One of 11 films with (110) faces is wanted with a surface energy of 0.7 J/m², within 0.1 J/m². Candidates are calculated one at a time with PBE, using Quantum ESPRESSO. Each candidate's mean nearest-neighbour distance has been calculated before, and those values are collected below.

| candidate | crystal structure | film | mean nearest-neighbour distance (Å) |
|---|---|---|---|
| CdSe(110) | zinc blende | 10.9 Å | 2.643 |
| CsCl(110) | rock salt | 22.5 Å | 3.471 |
| AlPd(110) | CsCl type | 10.9 Å | 2.609 |
| NiCuAgSn(110) | F-43m | 8.9 Å | 2.633 |
| TiN(110) | rock salt | 9.0 Å | 2.050 |
| CrAu4(110) | I4/m | 13.8 Å | 2.825 |
| SrHfZn2(110) | P4/mmm | 9.8 Å | 2.902 |
| BaCl2(110) | fluorite | 12.9 Å | 3.131 |
| CuBr(110) | zinc blende | 6.1 Å | 2.377 |
| TiNbGe4(110) | F222 | 6.6 Å | 2.560 |
| ZrN(110) | rock salt | 9.8 Å | 2.217 |

In earlier calculations on films with (110) faces, a larger mean nearest-neighbour distance has mostly been accompanied by a lower surface energy, which gives the search a sensible direction.

The first candidate is TiNbGe4(110), and its surface energy comes out at 1.3 J/m².

The value lies above the target. A larger mean nearest-neighbour distance is needed, and CrAu4(110), with 2.825 Å, gives 1.0 J/m².

Joining the last two results with a straight line points to a mean nearest-neighbour distance of about 3.090 Å. Among those still untried, BaCl2(110) (3.131 Å) is nearest, and its result is 0.3 J/m².

On a linear estimate from the last two results, the target lies at a mean nearest-neighbour distance near 2.956 Å. SrHfZn2(110), with 2.902 Å, is the closest of the remaining crystals and gives 0.7 J/m².

That is within the tolerance, so this crystal is the one the search was looking for, found after four runs.